The task: find the strain along [0001] under uniaxial stress at which TeO3 (R-3c) has a maximum zone-centre phonon frequency without LO shift of 825.7 cm⁻¹, give or take 1.0 cm⁻¹. Each trial is an r2SCAN calculation run in the unnamed plane-wave code. Only the settings 0, +1, +2 and +3 % are open to us, so we work with these.

Our first try is at 0 %, and it comes out at 846.8 cm⁻¹. We began at one end of the range and got a value above the target. The search can only continue in one direction now. Trying +2 % gives 833.4 cm⁻¹. A linear estimate from the last two runs puts the target at roughly +3.1 %. The nearest setting we can use is +3 %, which gives 826.1 cm⁻¹. The result falls within the tolerance, so the search is finished after three runs.